**Finding the biaxial strain in the (001) plane that gives SiO2 (rutile) a target effective hole mass**

We want the effective hole mass of SiO2 (rutile) to come to 1.26 mₑ, give or take 0.01 mₑ, and we look for the biaxial strain in the (001) plane that does this. Each run is a PW91 calculation in Quantum ESPRESSO. Keep in mind that runs are possible only at -0.8, 0, +0.8 and +1.6 %.

The first run, at 0 %, gives 1.29 mₑ.

Since the result is too high and one run gives no direction, we add a run at -0.8 %. It gives 1.26 mₑ.

This is close enough to 1.26 mₑ, so the search is complete after two runs.